Which share of C replaced by N gives HfC (rock salt) a mean nearest-neighbour distance of 2.31 Å, to within 0.01 Å? Calculations with SevenNet-0 in SevenNet are used to find out. Consider only 0, 25, 50, 75 and 100 %, since runs at any other setting are not possible here.

Start with 100 %. The result is 2.27 Å. At the outermost setting the value is too low. The remaining candidates all lie on one side, and the next is 75 %. This run gives 2.28 Å. The change was in the right direction but insufficient. Continuing to 50 % gives 2.29 Å.

Drawing a straight line through the last two results puts the target near 0 %. The closest setting available is 0 %. It gives 2.33 Å. A straight line through the last two runs reaches the target at about 25 %. The nearest available setting is 25 %, which gives 2.31 Å. The result is within the tolerance of the target value, so no further run is needed. The search took five runs.

The complete sequence of runs is summarized below.

\begin{tabular}{lr}
\hline
share replaced (\%) & mean nearest-neighbour distance (Å) \\
\hline
100 & 2.27 \\
75 & 2.28 \\
50 & 2.29 \\
0 & 2.33 \\
25 & 2.31 \\
\hline
\end{tabular}